## Finding the biaxial strain in the (10-10) plane that gives Sc2AlGaO6 (P-6m2) a chosen minimum direct gap

The question here is at which biaxial strain in the (10-10) plane the minimum direct gap of Sc2AlGaO6 (P-6m2) reaches 3.52 eV, within 0.02 eV. I answered it with PBEsol calculations in Quantum ESPRESSO. Results can be computed for -1.5, -0.75, 0, +0.75 and +1.5 %, but not for any other setting.

The search begins at 0 %. Here the result is 3.37 eV. This is too low. One result is not enough to tell which way to change the setting. I therefore tried −0.75 %, which gives 3.45 eV. A straight line through the last two runs reaches the target at about −1.41 %. The nearest available setting is −1.5 %. It gives 3.53 eV. This value is close enough to 3.52 eV. No further runs are needed.